The task is to find which of 14 crystals that contain rhodium reaches a maximum zone-centre phonon frequency without LO shift of 380.3 cm⁻¹ ±10.0 cm⁻¹. Candidates are run one by one with MACE-MPA-0 in MACE 0.3.16. Each candidate's mean nearest-neighbour distance, from earlier calculations:

| candidate | structure | mean nearest-neighbour distance (Å) |
|---|---|---|
| ScRh5 | P6/mmm | 2.6562 |
| Al2CuRh | Heusler | 2.5851 |
| NiRh2 | I4/mmm | 2.6085 |
| Al2Cu3Rh3 | R-3m | 2.5638 |
| Al8CoCuRh2 | Cmmm | 2.4899 |
| Zr2AlRh4Sb | R-3m | 2.6640 |
| HfAlCoRh | P4mm | 2.6179 |
| Ba3VRhO7 | I4mm | 2.1779 |
| Ni2Rh | CdI2 type | 2.5231 |
| Fe5Rh4Ir | P4/m | 2.6094 |
| Al2PtRh | P4/mmm | 2.6262 |
| SrCaRh3O8 | R3m | 2.0743 |
| Rh2Ru | Immm | 2.6793 |
| Rh2Pb2O5 | P4/mmm | 2.1667 |

Earlier results for crystals that contain rhodium show that a larger mean nearest-neighbour distance mostly goes with a lower maximum zone-centre phonon frequency without LO shift, which guides the choice here. First up: Fe5Rh4Ir, giving 240.4 cm⁻¹. Too low. A smaller mean nearest-neighbour distance should help, so the next candidate is Al8CoCuRh2, with a mean nearest-neighbour distance of 2.4899 Å. It gives 376.0 cm⁻¹. It matches 380.3 cm⁻¹, which ends the search after two runs.